The goal is a crystal with a band gap of 1.530 eV. A deviation of up to 0.090 eV is accepted. There are 12 crystals that contain selenium to choose from. We calculate them one by one with GLLB-SC in GPAW. The geometries come from an earlier relaxation with r2SCAN.

Each candidate is listed below with its known mean atomic mass.

| candidate | mean atomic mass (u) |
|---|---|
| Zn2Cd2SeS3 (P3m1) | 66.3 |
| MgZn2TeSe2 (Cmc2_1) | 73.4 |
| Ge2Sn6Te2Se5S (Pm) | 96.2 |
| MgZn2Se3 (Imm2) | 65.3 |
| Mg3Zn3SeS5 (P3m1) | 42.4 |
| Ga2Se3 (Pnma) | 75.3 |
| Zn2CdSeS2 (P3m1) | 64.4 |
| ZnCd3Se4 (Pm) | 89.8 |
| Pb2SeS (P4/nmm) | 131.4 |
| Mg2Zn2Cd4Te5Se3 (Pm) | 94.0 |
| CaMg2CdSe4 (Cm) | 64.6 |
| Cd6Te4SeS (P3) | 108.0 |

In earlier results for crystals that contain selenium, the mean atomic mass and the band gap mostly move in opposite directions. A higher mean atomic mass thus points to a smaller band gap. This guides the choice. Mg3Zn3SeS5 is calculated first. It gives 3.328 eV. Since the result is too high, ZnCd3Se4 comes next. Its mean atomic mass of 89.8 u is higher. The calculation gives 1.499 eV. This crystal meets the target of 1.530 eV. No more candidates need testing.